# Tuning the mean nearest-neighbour distance of WSeS (single layer) by biaxial strain in its plane

The question addressed here is at which biaxial strain in its plane the mean nearest-neighbour distance of WSeS (single layer) comes to 2.465 Å within 0.001 Å. Calculations with PBE in GPAW provide the answer. Calculations are available only at the settings -1, -0.5, 0, +0.5 and +1 %.

At 0 %, the initial run gives 2.460 Å.

It is known that stretching a crystal usually moves its atoms apart. As the result so far is too low, the search moves to +1 %, where the value is 2.466 Å.

This satisfies the tolerance, which concludes the search.

An interpolation between the runs gives about +0.833 % for a value of precisely 2.465 Å.